A target maximum zone-centre phonon frequency without LO shift among crystals of space group R-3m

Which of these 12 crystals of space group R-3m reaches a maximum zone-centre phonon frequency without LO shift of 194 cm⁻¹? A miss of up to 8 cm⁻¹ is allowed. We compute the maximum zone-centre phonon frequency without LO shift of one candidate after another, using LDA in CP2K 2026.2. Each candidate's volume per atom is already known from earlier work. Here they are.

| candidate | volume per atom (Å³) |
|---|---|
| RbYS2 | 25.42 |
| Sb2TeSe2 | 27.30 |
| RbScS2 | 22.68 |
| GaAs | 22.49 |
| GaInN2 | 10.83 |
| In2S3 | 21.24 |
| Y2Se3 | 26.46 |
| RbLaS2 | 28.95 |
| Sb2Te2Se | 29.48 |
| SiSn | 25.74 |
| Sc2Te2Se | 25.36 |
| Sc2Se3 | 22.62 |

For crystals of space group R-3m, earlier results link volume per atom and maximum zone-centre phonon frequency without LO shift. Where the volume per atom is larger, the maximum zone-centre phonon frequency without LO shift is mostly lower. That steers the search.

We begin with Sc2Se3. It gives 299 cm⁻¹. That is too high. So we pick a crystal with a larger volume per atom: Sb2TeSe2, whose volume per atom is 27.30 Å³. It gives 191 cm⁻¹. This is the crystal we were looking for.